We searched 12 crystals that contain platinum for one with a density of 9.626 g/cm³, to within 0.400 g/cm³. Candidates were calculated one after the other with SevenNet-0 in SevenNet 0.13.0. Before the search, the mean atomic mass of each candidate was already available. It is listed below.

```
candidate              mean atomic mass (u)
CoPt3Si3Ge (Pm)                         100
NiPt6Ge (P4/mmm)                        163
YNbPt2 (Amm2)                           143
InPt6Bi (P4/mmm)                        187
Co6PdPt (P4/mmm)                         82
FeCoNi2PdPt3 (Pmm2)                     115
CuPtO2 (R-3m)                            73
Cr5Ni4Pt (P4/mmm)                        69
Zn3Pt3Sn2 (Pm)                          127
Al4Ni3Pt (Pm)                            60
Ti2Al2NiCu2Pt (P-4m2)                    66
Li2GaPt (F-43m)                          70
```

The choice is guided by earlier results for crystals that contain platinum: those with a higher mean atomic mass mostly also have a higher density. Starting with Ti2Al2NiCu2Pt, we obtain a density of 7.957 g/cm³. The value lies below the target. A crystal with a higher mean atomic mass is therefore next: Co6PdPt, whose mean atomic mass is 82 u. It gives 11.229 g/cm³. Fitting a straight line to the last two results gives a mean atomic mass of about 74 u for the target. The next candidate is CuPtO2 (73 u), the nearest one remaining, which gives 10.941 g/cm³. This is above the target, so we turned to Cr5Ni4Pt, whose mean atomic mass of 69 u is lower. Its result is 9.672 g/cm³. This crystal satisfies the target of 9.626 g/cm³, which ends the search.